Among 13 crystals of space group P4mm that contain germanium, one with an elastic constant C11 of 75 GPa (tolerance 10 GPa) is sought. Each candidate is calculated separately, PET-OMat-S in UPET 0.3.1.

Earlier calculations give the volume per atom of each candidate:

```
candidate,volume per atom (Å³)
W2Mo2Si7Ge,13.83
IrRuSiGe,13.84
PtIrSiGe,15.17
SrCaAl7Ge,21.62
Hf2V2SiGe,16.33
PdPtSiGe,15.57
ScNbGe2Te2,21.10
CsSrAl7Ge,23.62
TaMoSi3Ge,14.58
Ni2Pd2SiGe,13.33
WMoSi2Ge2,14.49
TaIrRuGe,15.09
RuMoSi3Ge,13.92
```

Earlier results for crystals of space group P4mm that contain germanium show that those with a larger volume per atom mostly have a lower elastic constant C11. This guides the choice of the next candidate.

The search starts at PtIrSiGe, which gives an elastic constant C11 of 199 GPa. Above target. Next is ScNbGe2Te2, with a larger volume per atom of 21.10 Å³: 135 GPa. To bring the value down, CsSrAl7Ge is chosen for its larger volume per atom (23.62 Å³). Result: 69 GPa. CsSrAl7Ge meets the target with 69 GPa.